## Determination of the pressure at which ZrTaNb4N6 (C2/m) attains a given volume per atom

At what pressure does the volume per atom of ZrTaNb4N6 (C2/m) come to 10.717 Å³? A result within 0.010 Å³ is accepted, and each run is made with r2SCAN in VASP. The settings at which a calculation may be performed are restricted to 0, 2.5, 5 and 7.5 GPa.

The search is begun at 0 GPa, where 10.979 Å³ is found. It is known that pressure lowers the volume per atom. With the current value too high, the setting is therefore moved to 2.5 GPa, and 10.891 Å³ is obtained. The linear estimate from the last two runs is about 7.4 GPa. Since 7.5 GPa is the nearest available setting, it is chosen, and it gives 10.723 Å³. Since this lies within the tolerance, no further run is needed.